Among 10 crystals of space group P-6m2, we look for one whose shear modulus comes to 77 GPa, with a tolerance of 5 GPa. We compute the shear modulus candidate by candidate, using PET-OMAD-S in UPET.

From earlier calculations, I already know the formation energy of every candidate:

<table>
<tr><th>candidate</th><th>formation energy (eV/atom)</th></tr>
<tr><td>Re6WMo</td><td>0.1114</td></tr>
<tr><td>V3MoN4</td><td>−1.2299</td></tr>
<tr><td>TaNb5As6</td><td>−0.7161</td></tr>
<tr><td>TiNb4AlC2</td><td>−0.4650</td></tr>
<tr><td>HfNbN2</td><td>−1.6123</td></tr>
<tr><td>SiC</td><td>−0.0985</td></tr>
<tr><td>Zr4AlIn</td><td>−0.3261</td></tr>
<tr><td>InAg3Au3Sn</td><td>−0.0811</td></tr>
<tr><td>Ba2Ag2CS</td><td>−0.0828</td></tr>
<tr><td>Zr3HfAlN3</td><td>−1.6078</td></tr>
</table>

Among crystals of space group P-6m2, a higher formation energy mostly goes with a lower shear modulus, according to earlier results. This guides which candidate I pick next.

The search opens with InAg3Au3Sn, which gives 20 GPa. This is below the target, so we pick a crystal with a lower formation energy next: TaNb5As6, with a formation energy of −0.7161 eV/atom. It gives 88 GPa. A linear estimate from the last two results points to a formation energy of about −0.6134 eV/atom. TiNb4AlC2 comes closest among those left, with −0.4650 eV/atom, and gives 78 GPa. That is close enough to 77 GPa, and the search ends with this crystal.